I wanted to find out which of 12 crystals that contain indium had a minimum direct gap of 0.4 eV, within 0.1 eV. The candidates were calculated one at a time with WC in GPAW 26.7.0. Before these calculations, all structures had been relaxed with r2SCAN. The following table lists the candidates with their mean atomic mass, which did not need to be calculated.

```
candidate	structure	mean atomic mass (u)
Ga2InAsP2	I-4m2	65.19
Sc3AlInN5	Cm	34.67
Ga5InP6	P3m1	54.11
Sc2AlIn3N6	Amm2	45.45
ScInO3	C2/m	41.55
InAsO4	P3_121	42.29
Ba2TaInO6	Fm-3m	66.64
AlGaIn2O6	Cm	42.23
GaInO3	C2/m	46.51
AlInO3	Cm	37.96
GaIn2P3	Imm2	65.38
GaIn5P6	P3m1	69.14
```

For crystals that contain indium, earlier results had shown that a higher mean atomic mass mostly went with a smaller minimum direct gap. The next candidate was chosen with this in mind. The first candidate was ScInO3, with a calculated minimum direct gap of 2.9 eV. Since the result was above the target, I moved to a higher mean atomic mass and took Ba2TaInO6 (66.64 u). This gave 4.3 eV. For Ba2TaInO6, the result went the wrong way, against the rule of thumb. The mean atomic mass was therefore not the whole story, and the search continued. Because the result was too high, the search turned to a higher mean atomic mass. GaIn5P6, with a mean atomic mass of 69.14 u, gave 0.4 eV. The result was within the tolerance, so this crystal was the one looked for.